I search for the biaxial strain in the (001) plane at which the band gap of BaCu2PBr (I4mm) comes to 0.223 eV, accepting a deviation of 0.010 eV. Each run is a PBE calculation in VASP 6.6.1. Runs are only possible at 0, +1, +2 and +3 %.

Starting at 0 %, I get 0.169 eV. Starting from the extreme setting gave a value that is too low, so I move inward to +2 %. The result is 0.303 eV. A straight line through the last two runs reaches the target at about +0.8 %. The nearest available setting is +1 %, which gives 0.226 eV. I am now within the tolerance of the target and stop after three runs.